Strain along [001] under uniaxial stress as a control on the transverse strain of Co3Ni2Si10 (C2/m)

At which strain along [001] under uniaxial stress would the transverse strain of Co3Ni2Si10 (C2/m) come to 0.3 %, within 0.1 %? We answered this with PET-OMat-S runs in UPET 0.3.1. Only the settings -2, -1, +1 and +2 % were accessible to the calculations.

At +1 %, the first result was -0.3 %. So far the value had been too low. As a crystal that is stretched in one direction usually shrinks across it, the search continued at -1 %, where the result was 0.3 %. That result lay close enough to the target of 0.3 %, so no further runs were made.